The task is to find the share of C replaced by Si that brings the in-plane Young's modulus of C (single layer) to 181.62 N/m, within 10.00 N/m, using PET-OMAD-S in UPET. The runs available to us cover 0, 37.5, 62.5, 87.5 and 100 %, and nothing in between.

First we try 0 %, which gives 333.05 N/m.

Look at where we started: an end of the range, and the value was already too high. Only one direction is left, so we go to 37.5 %, which gives 187.10 N/m. Close enough to 181.62 N/m, and the search ends after two runs.